The maximum atomic spin moment of 14 films that contain zinc is calculated one by one with PBE in VASP 6.6.1 until one comes to 1.51 μB within 0.20 μB.

Earlier calculations give the mean nearest-neighbour distance of each candidate, listed below.

| candidate | crystal structure | film | mean nearest-neighbour distance (Å) |
|---|---|---|---|
| Mg3Zn2Cu3O8(100) | – | 8 Å, Cu at the surface | 2.078 |
| ZnFeCo2(110) | P4/mmm | 8.1 Å | 2.407 |
| Zn3CuO4(10-10) | – | 11 Å, Cu at the surface | 1.939 |
| MnZnNi2(110) | – | 8 Å, Mn at the surface | 2.494 |
| MnZn2Ni3(110) | – | 12 Å, Mn at the surface | 2.499 |
| ZnAl3FeNi3(110) | P4mm | 10.3 Å | 2.463 |
| MnZn3(0001) | P6_3/mmc | 8.7 Å | 2.672 |
| ZnCo(10-10) | NiAs type | 6.8 Å | 2.453 |
| ZnFeNi2(110) | – | 8 Å, Fe at the surface | 2.469 |
| MnZnTe2(10-10) | – | 11 Å, Te at the surface | 2.834 |
| Zn2NiO3(110) | – | 10 Å, Ni at the surface | 1.926 |
| MnZn3O4(10-10) | – | 11 Å, Mn at the surface | 1.965 |
| Zn2CrTe3(010) | Imm2 | 6.6 Å | 2.633 |
| Mn3Zn3Te4Se2(10-10) | – | 11 Å, Se at the surface | 2.782 |

The candidates are films that contain zinc. Earlier results for films that contain zinc indicate that a larger mean nearest-neighbour distance mostly comes with a larger maximum atomic spin moment, and this guides which candidate is tried. Starting with MnZnTe2(10-10), the calculated maximum atomic spin moment is 4.18 μB. The result exceeds the target. Next is ZnFeCo2(110), whose mean nearest-neighbour distance is smaller at 2.407 Å, and it gives 2.78 μB. By linear estimate from the last two results, the target lies near a mean nearest-neighbour distance of 2.020 Å. The closest remaining candidate, MnZn3O4(10-10) at 1.965 Å, gives 4.26 μB. MnZn3O4(10-10) does not follow the rule of thumb, and the mean nearest-neighbour distance evidently is not all that matters. The search goes on. The next candidate, Zn2NiO3(110), has a smaller mean nearest-neighbour distance of 1.926 Å and gives 1.47 μB. The search stops here, since this crystal meets the target. Total: four runs.